Candidates among crystals that contain copper with a prescribed maximum zone-centre phonon frequency without LO shift

Sought: a crystal among 11 crystals that contain copper whose maximum zone-centre phonon frequency without LO shift is 210 cm⁻¹, within 30 cm⁻¹. The maximum zone-centre phonon frequency without LO shift is obtained with PET-OMAD-S in UPET, for one candidate at a time. Below, the mean atomic mass, already known for every candidate, is listed.

```
candidate,structure,mean atomic mass (u)
AlNiCu,Imm2,49.74
Ti2CuAg,P4mm,66.79
HfAlCu2,Heusler,83.14
ZnCu2GeSe4,I-42m,72.62
GaCu6Sn,Pmm2,71.21
AlCuAg,C2/m,66.13
Na3Cu3AsN,Pmmm,43.57
GaCuTeS,I2_12_12_1,73.23
MgCuBi,half-Heusler,98.94
CuPS2,Amm2,39.66
Cu4BN2Cl,P4/mmm,41.06
```

A trend known from earlier results for crystals that contain copper was used: a higher mean atomic mass mostly goes with a lower maximum zone-centre phonon frequency without LO shift.

The calculation for the first candidate, GaCuTeS, yields 295 cm⁻¹. With the result too high, HfAlCu2 is taken next, as its mean atomic mass of 83.14 u is higher. It gives 253 cm⁻¹. A straight line through the last two results puts the target at a mean atomic mass of about 93.29 u. Of the remaining candidates, MgCuBi comes closest with 98.94 u, and it gives 193 cm⁻¹. The target of 210 cm⁻¹ is matched within the tolerance by this crystal, and the search was closed after three runs.